For BaHf2PbO6 (P4/mmm), the shear strain between [100] and [001] yielding a minimum direct gap of 4.041 eV to within 0.010 eV is sought. r2SCAN calculations with VASP 6.6.1 are used for this purpose. No settings other than 0, +1.8, +3.6 and +5.4 % were available for the calculations.

A value of 4.074 eV results from the initial calculation at 0 %. The value from the first run at an extreme setting was found to be too high, which left settings on one side only. +1.8 % was taken next and gave 4.047 eV. The target of 4.041 eV is thus met within the tolerance, and no further runs were required.